A search of crystals that contain platinum for a given Debye temperature

Which of 11 crystals that contain platinum has a Debye temperature of 345.45 K, within 10.00 K? The Debye temperature is calculated for one candidate at a time with MACE-MPA-0 in MACE 0.3.16.

For every candidate, the mean atomic mass is known in advance:

```
candidate,structure,mean atomic mass (u)
Al5CoPt,Cm,56
NiAgPt2,P4/mmm,139
Fe2NiPt,Cmmm,91
Ti3PtSi4,Pm,56
PdPt,P4/mmm,151
PtSnPbC,P3m1,133
Co2NiPt,Cmmm,93
Fe2Ni3Pt2,I4/mmm,97
PtPb,NiAs type,201
Nb2Co3Pt3,P-4m2,118
Ti4Ni3PtSi4,Pm,56
```

The choice of candidates is guided by a trend seen in earlier results for crystals that contain platinum: where the mean atomic mass is higher, the Debye temperature is mostly lower.

1. Starting with PtSnPbC, the calculated Debye temperature is 153.95 K.
2. The value is too low. We move to a lower mean atomic mass and take Al5CoPt (56 u), which gives 345.01 K.

This crystal is the one that was looked for, so the search ends here.